### A search among films with (111) faces that contain aluminium for a chosen work function

The question was which of 8 films with (111) faces that contain aluminium had a work function of 4.126 eV, within 0.030 eV. The work function was calculated for one candidate at a time with r2SCAN in the unnamed plane-wave code. Before the search, the mean nearest-neighbour distance of every candidate was available from earlier work, and these values were tabulated as follows.

```
candidate    crystal structure                     film  mean nearest-neighbour distance (Å)
Al3Sb2(111)                  –  12 Å, Sb at the surface                               2.8513
Al2Ag3(111)                  –  12 Å, Al at the surface                               2.8332
Al2Au(111)        antifluorite                    6.9 Å                               2.5621
CeAl3(111)          Cu3Au type                    9.9 Å                               2.8800
Ti2Al3(111)                  –  12 Å, Ti at the surface                               2.7800
LiAl3(111)          Cu3Au type                   11.6 Å                               2.8058
Al(111)                      –  12 Å, Al at the surface                               2.8411
Al3In2(111)                  –  12 Å, In at the surface                               2.8339
```

For films with (111) faces that contain aluminium, a larger mean nearest-neighbour distance had mostly coincided with a smaller work function in earlier results, so candidates were selected with this in mind. The calculation for Al2Au(111), the first candidate, gave 4.428 eV. As the result lay above the target, Ti2Al3(111) was taken next for its larger mean nearest-neighbour distance of 2.7800 Å, and it gave 4.388 eV. The value exceeded the target, and Al3Sb2(111), whose mean nearest-neighbour distance of 2.8513 Å was larger, was calculated next. It gave 4.091 eV. Based on a linear estimate from the last two results, the target corresponded to a mean nearest-neighbour distance of about 2.8429 Å. Next came Al(111), the nearest remaining candidate (2.8411 Å), which gave 4.115 eV. The search therefore ended with this crystal, which came within the tolerance of the target.